Target electron affinity within films that contain aluminium

Among 12 films that contain aluminium, one with an electron affinity of 2.966 eV is sought. The tolerance is 0.100 eV. Calculations run one by one with GPAW and HSE06@PBE. The crystal structures had been relaxed beforehand with PBEsol.

The table below lists one value per candidate. That value is the band gap, taken from earlier calculations.

| candidate | crystal structure | film | band gap (eV) |
|---|---|---|---|
| AlGaInAs3(010) | Imm2 | 6.2 Å | 0.773 |
| AlGa4N5(100) | I-4 | 3.5 Å | 1.538 |
| Al2O3(100) | C2/m | 17.3 Å | 6.096 |
| Al2AsP(11-20) | R3m | 5.9 Å | 0.964 |
| LiAlF4(110) | P-43m | 8.8 Å | 8.915 |
| Al2GaAsP2(010) | Imm2 | 5.9 Å | 0.864 |
| Al3GaO6(100) | – | 12 Å, Ga at the surface | 5.526 |
| AlGaO3(110) | C2/m | 11.6 Å | 3.723 |
| Y2AlInN4(11-20) | P3m1 | 7.2 Å | 2.228 |
| AlGa2N3(010) | Imm2 | 9.5 Å | 3.346 |
| Al2BAs3(11-20) | P3m1 | 9.5 Å | 1.136 |
| Al3As2P(010) | Cc | 17.9 Å | 1.621 |

Among films that contain aluminium, a larger band gap mostly goes with a smaller electron affinity. This rule comes from earlier results. It is used to pick the next candidate.

The first candidate is AlGaInAs3(010). Its electron affinity comes out as 4.582 eV. This is above the target. The next candidate should have a larger band gap. The choice is Al3GaO6(100) (5.526 eV), which gives 2.973 eV. This crystal is the one that was looked for.